Our goal here: a mean nearest-neighbour distance of 2.1104 Å for Ba3ZrTi2O9 (Cmm2), within 0.0007 Å, by choosing the right biaxial strain in the (100) plane. All runs are done with PBEsol in VASP 6.6.1. The available settings are -0.8, 0, +0.8 and +1.6 %. Nothing in between can be computed.

Starting at -0.8 %, we obtain 2.1052 Å. It helps to remember that stretching a crystal usually moves its atoms apart. Our value is too low, so +0.8 % is the next setting on the right side, and it gives 2.1148 Å. Drawing a straight line through the last two results, the target lies near +0.07 %. The nearest available setting, 0 %, gives 2.1107 Å. That falls within the tolerance, so the search is finished.